Zr2HfTiO8 (P-4m2): pressure required for a specified lattice parameter a

The lattice parameter a of Zr2HfTiO8 (P-4m2) depends on the pressure, and MACE-MPA-0 runs in MACE 0.3.16 are used to find where it reaches 3.51 Å, within 0.01 Å. The workflow accepts 0, 4, 8 and 16 GPa as settings and no others.

Starting at 0 GPa, the run returns 3.58 Å. 4 GPa is chosen next because the value is too high and pressure usually shortens the lattice parameters. The calculation returns 3.56 Å.

The linear estimate from the last two runs is about 14.0 GPa. The run at 16 GPa, the closest available setting, gives 3.51 Å. The target of 3.51 Å is met within the tolerance after three runs.